This search covers 10 crystals that contain tin. The target is a minimum direct gap of 3.638 eV, within 0.100 eV. r2SCAN calculations in VASP are run for one candidate at a time. All calculations start from structures that PBEsol had already relaxed. The table below lists the mean atomic mass of each candidate, which is already known.

```json
[
  {"candidate": "KSnSb", "structure": "P6_3mc", "mean atomic mass (u)": 93.19},
  {"candidate": "HfSn3O8", "structure": "Cm", "mean atomic mass (u)": 55.22},
  {"candidate": "SnPbB2O6", "structure": "R-3", "mean atomic mass (u)": 44.35},
  {"candidate": "Ba2SrSn3O9", "structure": "Cmmm", "mean atomic mass (u)": 57.49},
  {"candidate": "TiSiSn2O8", "structure": "Cmm2", "mean atomic mass (u)": 36.78},
  {"candidate": "CdSnP2", "structure": "I-42d", "mean atomic mass (u)": 73.27},
  {"candidate": "SiSnS4", "structure": "C2", "mean atomic mass (u)": 45.84},
  {"candidate": "Hf4Zn3SnO12", "structure": "Im-3", "mean atomic mass (u)": 61.04},
  {"candidate": "Ti3SnO8", "structure": "P-4", "mean atomic mass (u)": 32.53},
  {"candidate": "ZrSnPb2O6", "structure": "P4/mmm", "mean atomic mass (u)": 72.03}
]
```

Earlier results for crystals that contain tin show that those with a higher mean atomic mass mostly have a smaller minimum direct gap. This trend guides the choice of candidates.

First, CdSnP2 is calculated. The result is 0.840 eV. The result falls short of the target. So we choose Ti3SnO8, whose mean atomic mass is lower at 32.53 u. Its result is 4.211 eV. A straight line through the last two results puts the target at a mean atomic mass of about 39.45 u. Of the crystals left, TiSiSn2O8 comes nearest with 36.78 u, and it gives 2.482 eV. After three runs, the screening stops without a suitable crystal. The wanted mean atomic mass should lie between 32.53 u and 36.78 u, given the results and the rule that guided the search. No candidate left to try falls inside this window. The nearest value came from Ti3SnO8, with 4.211 eV.